Which biaxial strain in the (0001) plane gives Ta5V2SiC6 (R3m) a mean nearest-neighbour distance of 2.2231 Å, within 0.0010 Å? Runs with r2SCAN in the unnamed plane-wave code settle the question. Calculations are available only at the following settings: 0, +1, +2 and +3 %.

At +1 %, the first run yields 2.2034 Å. Because stretching a crystal usually moves its atoms apart and the value so far is too low, +2 % is the setting to try next. It gives 2.2130 Å. Drawing a straight line through the last two results puts the target near +3.1 %. At +3 %, the nearest setting, the value is 2.2224 Å. The value falls inside the tolerance around the target, 2.2231 Å, and the search ends.